Target: an effective electron mass of 1.15 mₑ within 0.03 mₑ, among 11 crystals that contain lanthanum. Each candidate is calculated in turn with PBE in CP2K 2026.2.

Earlier calculations give the following values of minimum direct gap for the candidates:

| candidate | minimum direct gap (eV) |
|---|---|
| LaY2ScO6 (P3m1) | 3.9 |
| La2SnPbO6 (I4/m) | 1.8 |
| La4ZnHgSe8 (I-4) | 1.5 |
| LaScO3 (P2/m) | 3.1 |
| La2Zr3ZnO10 (I-4m2) | 2.8 |
| LaSc2BiO6 (R32) | 1.7 |
| KLaTeS (R3m) | 2.1 |
| LaSc2BiO6 (P4/mmm) | 1.8 |
| LaYSi2O7 (C2) | 4.8 |
| La2SiPbO6 (I4/m) | 2.5 |
| KLaZrHfO6 (I-4) | 3.7 |

In earlier results for crystals that contain lanthanum, the effective electron mass is mostly larger where the minimum direct gap is larger. Candidates are chosen accordingly.

1. First candidate: LaSc2BiO6 (R32), giving 0.49 mₑ.
2. This is too low, so a crystal with a larger minimum direct gap comes next: LaScO3, with 3.1 eV. It gives 1.17 mₑ.

With the result inside the tolerance of the target, this crystal is the one sought. The search took two runs.